Candidates: 9 crystals of space group P3m1. The Fermi velocity of each is calculated in turn with r2SCAN in VASP 6.6.1 until one reaches 10.624 ×10⁵ m/s within 0.300 ×10⁵ m/s.

Known mean nearest-neighbour distances of the candidates, from earlier calculations, are as follows.

| candidate | mean nearest-neighbour distance (Å) |
|---|---|
| NbVN2 | 1.9057 |
| PdPtSbI | 2.7853 |
| TiCoN2 | 1.9140 |
| CuAgSnBi | 2.7107 |
| NbWC | 2.1457 |
| CuAuSnBi | 2.7039 |
| ScBSb2 | 2.4202 |
| Ag2AuSn | 2.8894 |
| AlMoN2 | 1.9054 |

Within crystals of space group P3m1, earlier results link a larger mean nearest-neighbour distance to a higher Fermi velocity in most cases. The selection relies on this.

CuAuSnBi is calculated first. Its Fermi velocity is 8.452 ×10⁵ m/s.

Since the value falls short of the target, Ag2AuSn is chosen next for its larger mean nearest-neighbour distance of 2.8894 Å. Result: 10.576 ×10⁵ m/s.

This crystal satisfies the requirement, so no further candidates are checked. Total: two runs.